**Selecting among crystals of space group I4/mmm by mean nearest-neighbour distance**

Calculations with PBEsol in the unnamed code are used to search 11 crystals of space group I4/mmm for one with a mean nearest-neighbour distance of 2.6302 Å, within 0.0300 Å. Only one candidate is calculated at a time.

The search is guided by the mean atomic mass, which is known for each candidate and given in the table below.

| candidate | mean atomic mass (u) |
|---|---|
| BaRh2As2 | 99 |
| HfTa2Nb2N5 | 80 |
| TaGe3 | 100 |
| Ga2PC2 | 39 |
| Ga2BC2 | 35 |
| Al3In | 49 |
| Al4Co2AgRu | 54 |
| TiH2 | 17 |
| NaLi4F5 | 15 |
| Sr2MnO4 | 42 |
| Ba3Bi2O6 | 84 |

For crystals of space group I4/mmm, earlier results indicate that the mean nearest-neighbour distance is mostly larger where the mean atomic mass is higher. This trend is used in choosing the next candidate.

The first candidate chosen is Ga2BC2. Its mean nearest-neighbour distance is calculated as 1.6909 Å.

Since the result falls short of the target, the next candidate should have a higher mean atomic mass. BaRh2As2 is chosen (99 u), and 2.6234 Å is obtained.

This result is within the tolerance of the target, so the search among the crystals is complete.